## The transverse speed of sound across crystals that contain aluminium and the search for a target value

The question: which of 11 crystals that contain aluminium has a transverse speed of sound of 2.0 km/s, within 0.1 km/s? The transverse speed of sound is calculated with PBEsol in the unnamed code, one candidate at a time. The mean atomic mass is available for all candidates:

| candidate | structure | mean atomic mass (u) |
|---|---|---|
| AlIn2AsP2 | Cm | 66 |
| Al6SbAsP4 | C222 | 40 |
| Lu2ScAlO6 | C2/m | 52 |
| Al3RhIr2 | P4/mmm | 95 |
| Al3AsN2 | I-4m2 | 31 |
| AlIn6Sb7 | R3 | 112 |
| Al4CoNiRu2 | I4/mmm | 53 |
| Al4PN3 | P3m1 | 23 |
| Li3Al2GaO6 | Cm | 20 |
| Al4AsP3 | R3m | 34 |
| Sc2AlN3 | I4/mmm | 26 |

Earlier results on crystals that contain aluminium help here. Where the mean atomic mass is higher, the transverse speed of sound is mostly lower. The next candidate is chosen on this basis. We calculate Al6SbAsP4 first. Its transverse speed of sound is 3.7 km/s. Above the target, so we move to a higher mean atomic mass. Al3RhIr2 (95 u) yields 3.2 km/s. The last result is too high. So the next candidate has a higher mean atomic mass: AlIn6Sb7, at 112 u. It gives 1.9 km/s. The target was 2.0 km/s. This crystal meets it, so the search stops here.